# Choice of the biaxial strain in the (0001) plane for a given minimum direct gap of Al2GaInO6 (R3)

At which biaxial strain in the (0001) plane does the minimum direct gap of Al2GaInO6 (R3) reach 3.275 eV, within 0.030 eV? We answer this with SCAN calculations in VASP 6.6.1. The crystal structures were relaxed beforehand with PBE. The choice of setting is limited to -1.2, 0, +1.2 and +2.4 %.

At 0 %, the first run gives 3.741 eV. The value is too high, and the direction is not yet known. A run at +2.4 % gives 3.283 eV. This value is within the tolerance of the target. The search took two runs in total.